## Biaxial strain in the (001) plane as a control on the volume per atom of GeSnO4 (P2_1/c)

Which biaxial strain in the (001) plane gives GeSnO4 (P2_1/c) a volume per atom of 11.25 Å³, within 0.02 Å³, is the question here, and calculations with MACE-MPA-0 in MACE settle it. We restrict the runs to 0, +1, +2 and +3 %, and no intermediate settings are computed.

We begin at 0 % and obtain 11.09 Å³. The search now has a value that is too low. Because stretching a crystal usually gives it more volume, it turns to +2 %, and this run produces 11.39 Å³. A straight line through the last two runs reaches the target at about +1.1 %. The nearest available setting is +1 %, and it gives 11.24 Å³. This is within the tolerance of the target value, so the search ends.